To find which of 11 crystals that contain tin reaches an estimated Vickers hardness of 6.77 GPa to within 0.30 GPa, candidates were calculated in turn using PET-OMat-S as implemented in UPET. For each candidate, the volume per atom had already been calculated. These values are as follows.

\begin{tabular}{lrr}
\hline
candidate & structure & volume per atom (Å³) \\
\hline
SnC & P6\_3mc & 16.40 \\
Si4Ge7Sn3 & R3m & 25.22 \\
SiGe4Sn & Imm2 & 25.25 \\
Si3Sn3N8 & Pm & 13.58 \\
Si2Ge3Sn & Imm2 & 24.49 \\
GeSn5N8 & I-4 & 14.70 \\
Si5Ge2Sn & Amm2 & 22.88 \\
Si5Ge5SnC & Cm & 20.75 \\
Si6SnC7 & R3m & 11.27 \\
Si4Ge5Sn2C & P3m1 & 22.28 \\
Si4GeSn5 & Imm2 & 28.23 \\
\hline
\end{tabular}

In earlier results for crystals that contain tin, the estimated Vickers hardness mostly falls as the volume per atom rises, and this relation guided which candidate came next. For Si4GeSn5, the first crystal calculated, the estimated Vickers hardness is 5.08 GPa. This is too low, so a crystal with a smaller volume per atom is taken next: SiGe4Sn, with a volume per atom of 25.25 Å³. It gives 5.59 GPa. The straight line connecting the two most recent results reaches the target at a volume per atom of about 18.36 Å³, so SnC, with 16.40 Å³, is calculated next. It gives 13.64 GPa. A straight line through the last two results puts the target at a volume per atom of about 23.95 Å³. Of the remaining candidates, Si2Ge3Sn comes closest with 24.49 Å³, and it gives 6.17 GPa. From the last two results, a linear estimate points to a volume per atom of about 23.84 Å³. Among the crystals not yet calculated, Si5Ge2Sn lies nearest, at 22.88 Å³, and gives 6.96 GPa. This crystal is therefore the one that was sought, and the search ended there.